The task is to find, among 12 crystals that contain calcium, one whose bulk modulus is 90 GPa to within 4 GPa. Each candidate is calculated separately with PBE in CP2K.

The formation energy of the candidates, from earlier calculations, is as follows.

| candidate | structure | formation energy (eV/atom) |
|---|---|---|
| CaLiGaAs2 | P3m1 | −0.767 |
| Ca3GeAs | Pm-3m | −0.539 |
| CaSnO3 | cubic perovskite | −1.884 |
| CaTiO3 | cubic perovskite | −3.076 |
| BaCaCu2Se4 | P4/mmm | −0.961 |
| SrCaO2 | P-6m2 | −2.695 |
| SrCaH4 | P4/mmm | −0.533 |
| Ca3GeP | Pm-3m | −0.590 |
| CaZrS3 | R32 | −1.750 |
| CaHfS3 | R32 | −1.783 |
| Ca2PbCl6 | P-3m1 | −2.024 |
| Ca2PbH6 | P-3m1 | −0.202 |

Earlier results for crystals that contain calcium show that those with a higher formation energy mostly have a lower bulk modulus. This guides the choice. For the first candidate, CaLiGaAs2, the calculation gives 44 GPa. The result is below the target. We therefore turn to a crystal with a lower formation energy, namely CaZrS3 (−1.750 eV/atom), and obtain 66 GPa. A straight line through the last two results puts the target at a formation energy of about −2.822 eV/atom. Among the remaining candidates, SrCaO2 comes nearest, with −2.695 eV/atom, and gives 87 GPa. Its value matches the target of 90 GPa within the tolerance, and the search stops after three runs.